Which of 10 crystals that contain germanium has a minimum direct gap of 1.1 eV, to within 0.1 eV? Candidates are calculated one after another with PBE in CP2K 2026.2. Relaxation of the crystal structures had been carried out beforehand with r2SCAN. The table below gives the known mean atomic mass for every candidate.

| candidate | mean atomic mass (u) |
|---|---|
| HfTi2GeO8 (Pmm2) | 39.57 |
| Ge3N2O3 (Cmc2_1) | 36.74 |
| Mg2GeSnO6 (R3) | 33.59 |
| In2SiGeO7 (Cm) | 40.21 |
| Zn4SiGeO8 (I-4) | 35.02 |
| Si2GeSnS8 (P3) | 42.00 |
| ZrSi2GeO8 (P3) | 29.00 |
| HfSiGe2Sn4O16 (Fmmm) | 45.11 |
| SiGe (P6_3mc) | 50.36 |
| Ti2GeO6 (C222) | 29.37 |

Previous results for crystals that contain germanium suggest that the minimum direct gap is mostly smaller when the mean atomic mass is higher, and the candidates are chosen accordingly. For the first candidate, Zn4SiGeO8, the calculation yields 2.5 eV. Too high, so Si2GeSnS8 is tried next, with a higher mean atomic mass of 42.00 u. Its result is 1.1 eV. This crystal therefore meets the target of 1.1 eV within the tolerance and is the one sought.